In this example we search for a value of the pressure. At that value, the density of ScAl3O6 (P-3m1) should be 3.77 g/cm³, give or take 0.01 g/cm³. We use PBE in VASP for every run. Only the following settings can be chosen for a run: 0, 4, 8 and 12 GPa.

Let us start with 8 GPa. The result is 3.83 g/cm³. The current value is too high. Here the physics helps, since pressure raises the density. The next setting is therefore 0 GPa. It gives 3.69 g/cm³. A linear estimate from the last two runs points to about 4.6 GPa. We cannot use that exact value. The closest setting is 4 GPa, and it gives 3.77 g/cm³. This is within the tolerance. So the search stops here.